### Matching a wanted minimum direct gap for NaLi5P2 (P3m1) by adjusting the thickness of a film with (11-20) faces

Question: at which thickness of a film with (11-20) faces does the minimum direct gap of NaLi5P2 (P3m1) reach 1.003 eV, within 0.010 eV? We answer it with calculations using LDA in SIESTA 5.4.2. All structures were first relaxed with PBEsol. The calculations here then started from them. The available settings are 4.3, 6.5, 8.6 and 10.8 Å. There are no runs at any other setting.

Starting point: 10.8 Å, which gives 1.134 eV.

We started at one end of the settings and landed too high. So the search continues on the only side left, with 8.6 Å, giving 1.002 eV.

That meets the target of 1.003 eV within the tolerance, which ends the search.